Our aim is a density of 5.309 g/cm³ for BP (wurtzite), within 0.100 g/cm³. The setting to vary is the share of P replaced by As, and each run is a PBEsol calculation in the unnamed code. Runs can be done at 0, 25, 50, 75 and 100 %, but not at any setting in between or beyond.

At 75 %, the first result is 4.769 g/cm³. We are below the target, and with only one run we cannot say which way to go. Trying 50 % gives 4.234 g/cm³. That moved away from the target, so we turn around and try 100 %, which gives 5.261 g/cm³. That meets the target of 5.309 g/cm³. The search is complete after three runs.